Among 16 crystals of space group I-4m2, the task is to find a crystal whose entropy at 298 K is 26.0 J/(K·mol of atoms) to within 0.7 J/(K·mol of atoms). The entropy at 298 K is calculated with PET-OMAD-S, in UPET, candidate by candidate.

For each candidate, the volume per atom from earlier calculations is as follows.

\begin{tabular}{lr}
\hline
candidate & volume per atom (Å³) \\
\hline
Zn2CdO3 & 13.10 \\
Ga2InP3 & 21.80 \\
GaIn2AsP2 & 24.43 \\
Zn2BeSe3 & 20.46 \\
Lu2VAsO8 & 12.97 \\
Y2AsPO8 & 12.57 \\
TiNiRuSi2 & 13.71 \\
AlIn2Sb3 & 32.62 \\
AlGa2SbAs2 & 24.63 \\
Al2InAs2N & 19.11 \\
Zn2CdSe3 & 24.18 \\
HfNiRuSi2 & 14.14 \\
AlGa2SbP2 & 22.75 \\
BaSrCu4O4 & 15.27 \\
Zn2CdS3 & 20.93 \\
Mg2CdS3 & 23.24 \\
\hline
\end{tabular}

Among crystals of space group I-4m2, a larger volume per atom has mostly gone with a higher entropy at 298 K in earlier results. The choice follows this.

Starting with HfNiRuSi2, the calculated entropy at 298 K is 27.1 J/(K·mol of atoms).

Above target. Next is Zn2CdO3, whose volume per atom is smaller, at 13.10 Å³. It returns 25.1 J/(K·mol of atoms).

That is too low. The next candidate has a larger volume per atom: TiNiRuSi2 (13.71 Å³), which gives 26.0 J/(K·mol of atoms).

Close enough to 26.0 J/(K·mol of atoms), so this crystal is the one looked for.